The task is to find, among 10 crystals that contain boron, one whose mean nearest-neighbour distance is 1.9714 Å, within 0.0200 Å. Candidates are calculated one after another with LDA in CP2K.

The mean atomic masses of all candidates are available beforehand and listed here:

| candidate | structure | mean atomic mass (u) |
|---|---|---|
| ScAlB2N4 | Pm | 18.70 |
| AlBN2 | Pmc2_1 | 16.45 |
| Al3BP4 | Cc | 26.96 |
| InBAsP | Pm | 57.88 |
| BAsN2 | R3m | 28.44 |
| AlB5N6 | P-62m | 13.76 |
| CaGeBP | P4/nmm | 38.62 |
| GaB3As4 | P-43m | 50.23 |
| BP | rock salt | 20.89 |
| InBAsP | Pmm2 | 57.88 |

We choose candidates with one rule in mind: in earlier results for crystals that contain boron, those with a higher mean atomic mass mostly had a larger mean nearest-neighbour distance.

For BP, the first crystal calculated, the mean nearest-neighbour distance is 2.1333 Å.

That result is too high, so a crystal with a lower mean atomic mass comes next: AlB5N6, whose mean atomic mass is 13.76 u. It gives 1.4762 Å.

Drawing a straight line through the two latest results gives a mean atomic mass of about 19.13 u. We take ScAlB2N4, at 18.70 u the closest of those left, and get 1.6419 Å.

The search comes up empty this time. Every result so far, together with the rule we followed, points to a mean atomic mass between 18.70 u and 20.89 u for the wanted crystal. Yet no untried candidate has a value in that window. BP came closest, with 2.1333 Å.